Selecting crystals that contain iron by net spin moment per atom outside the frozen 4f shells

Calculations with PBE in VASP 6.6.1, done one candidate at a time, are used to find which of 11 crystals that contain iron has a net spin moment per atom outside the frozen 4f shells of 0.77 μB within 0.06 μB. Below, the volume per atom of each candidate is given as found in earlier calculations.

\begin{tabular}{lr}
\hline
candidate & volume per atom (Å³) \\
\hline
SmFe6Se8 (R-3) & 18.25 \\
Tm2Ga2Fe15C3 (R-3m) & 12.23 \\
Pr3Fe4RhB2 (P4/mbm) & 16.93 \\
TbCdFe4 (P6\_3/mmc) & 15.43 \\
Ho3GaFe6Ni2 (P6\_3/mmc) & 15.15 \\
Nd2Fe12As4P3 (P-6) & 13.35 \\
TmAl7Fe5 (Imm2) & 14.31 \\
ErTiFe11C (Imm2) & 12.39 \\
Dy6Fe6As12P5 (I-43m) & 19.07 \\
Nd10MgFeSb4 (I422) & 29.89 \\
DyFe8Co4 (I4/mmm) & 12.63 \\
\hline
\end{tabular}

Among crystals that contain iron, a larger volume per atom has mostly gone with a smaller net spin moment per atom outside the frozen 4f shells in earlier results, and the search uses this to choose.

For Dy6Fe6As12P5, the first candidate, the calculation gives 0.35 μB. The value is below the target. A candidate with a smaller volume per atom, TbCdFe4 at 15.43 Å³, gives 1.40 μB. The last two points, taken on a straight line, suggest a volume per atom of about 17.61 Å³. The best remaining match is SmFe6Se8, with 18.25 Å³, and its result is 0.74 μB. That value meets the target of 0.77 μB, so this crystal is the one looked for.